**Reaching a target density for Th (fcc) by varying the share of Th replaced by Na**

To find the share of Th replaced by Na for which the density of Th (fcc) equals 12.005 g/cm³ within 0.600 g/cm³, we run a series of r2SCAN calculations in the unnamed code. The choice is restricted to the settings 0, 25, 50 and 100 %, since runs are possible at these values only.

At 100 %, the starting point, the result is 1.012 g/cm³. With the first run already at an end of the range and its value too low, there was just one direction left to go. Moving that way to 50 % gave 6.310 g/cm³.

That moved toward the target without reaching it, so the next run goes further, to 0 %, and gives 12.038 g/cm³. Since this lies within the tolerance, no further runs are needed.

The runs discussed so far are gathered below, listed in the sequence in which they were done.

| share replaced (%) | density (g/cm³) |
|---|---|
| 100 | 1.012 |
| 50 | 6.310 |
| 0 | 12.038 |